Using PBE in VASP, I searched for the biaxial strain in the (001) plane at which the calculated mean nearest-neighbour distance of ZrNbN2 (P4/mmm) equals 2.2302 Å to within 0.0020 Å. Calculations can be carried out only at the following settings: 0, +1.2, +2.4 and +3.6 %.

The first run, at +3.6 %, gave 2.2215 Å. My first run, at an end of the range of settings, fell short of the target. With every remaining setting on one side of it, I continued with +2.4 % and obtained 2.2296 Å. With 2.2296 Å at +2.4 %, the target of 2.2302 Å is met after two runs in total.